We want to find the biaxial strain in the (100) plane at which Bi4AsTe4I (C2/m) has a volume per atom of 33.40 Å³, give or take 0.03 Å³. The runs use PET-OMat-S+D3(BJ) in UPET. Calculations are possible at 0, +1, +2 and +3 %, and at no other settings.

To begin, we calculate at 0 %. The result is 33.03 Å³. So far the value is too low, and stretching a crystal usually gives it more volume. That points to +2 % as the next setting, and it gives 33.39 Å³. This meets the target within the tolerance. The search took two runs in total.